For NaI (rock salt), the share of Na replaced by Li required for a density of 4.107 g/cm³ within 0.030 g/cm³ is located by successive PBEsol runs in VASP 6.6.1. Calculations are available only at the following settings: 0, 25, 75 and 100 %.

The first run, at 100 %, gives 4.322 g/cm³.

With the first result, obtained at the end of the range, exceeding the target, the remaining candidates all lie on one side. 75 % follows and yields 4.126 g/cm³. With this result inside the tolerance, the search concludes after two runs.